The question is which of 11 crystals that contain sulfur reaches a band gap of 1.193 eV, to within 0.070 eV. Each candidate is calculated in turn using HSE06@PBE in GPAW. The calculations used crystal structures that had been relaxed beforehand with PBE. For every candidate, the mean atomic mass is known beforehand, as shown below.

| candidate | mean atomic mass (u) |
|---|---|
| ZnBe3TeSe2S (Cm) | 51.3 |
| ZnSO4 (I-4) | 26.9 |
| InCd2SbS4Br2 (Cm) | 74.9 |
| RbLiSO (P3m1) | 35.1 |
| HgSO4 (Pmn2_1) | 49.4 |
| Mg3TeSeS (P3m1) | 51.9 |
| HfPbSO2 (P4/mmm) | 89.9 |
| Li3PSe2S2 (P-42_1m) | 34.2 |
| Mg3Cd3Se2S4 (P3m1) | 58.0 |
| Ag3SI (R32) | 96.5 |
| Li2HfWS6 (R3) | 56.9 |

For crystals that contain sulfur, earlier results show that a higher mean atomic mass mostly goes with a smaller band gap, and the choice of candidates followed this trend.

1. Starting with HfPbSO2, the calculated band gap is 2.076 eV.
2. This is too high, so a crystal with a higher mean atomic mass is next: Ag3SI, whose mean atomic mass is 96.5 u. It gives 1.235 eV.

This crystal is therefore the one the search was looking for.